The aim of this numerical experiment is to find the pressure at which the change in volume per atom of Sr2HfTiO6 (P4/mmm) reaches -4.436 %, within 0.200 %, using PBEsol calculations in Quantum ESPRESSO 7.5. Only the settings 3, 6, 9 and 12 GPa are admissible in the runs, which means that the search proceeds over these values alone.

Starting at 12 GPa, we obtain -5.707 %.

With the first run placed at the outermost setting and its result below the target, every remaining candidate lies on one side. The next step is 9 GPa, and it gives -4.435 %.

Since this falls inside the tolerance, the search ends, after two runs in total.